At which volume per atom does CdTe (rock salt) attain a pressure of 1.2 GPa, within 0.4 GPa? PBEsol calculations in the unnamed plane-wave code address this. We considered exclusively the values 26.407, 26.816, 26.981, 27.485, 28.024, 28.216 and 31.698 Å³.

The first run, at 31.698 Å³, gives -6.1 GPa. At this stage the result is too low. It is known that a smaller volume means a higher pressure. The search therefore moves to 27.485 Å³, which yields -1.1 GPa. Following a straight line through the latest pair of runs points to roughly 25.55 Å³. The calculation at 26.407 Å³ returns 1.2 GPa. This value is within the tolerance, and the search stops here after three runs.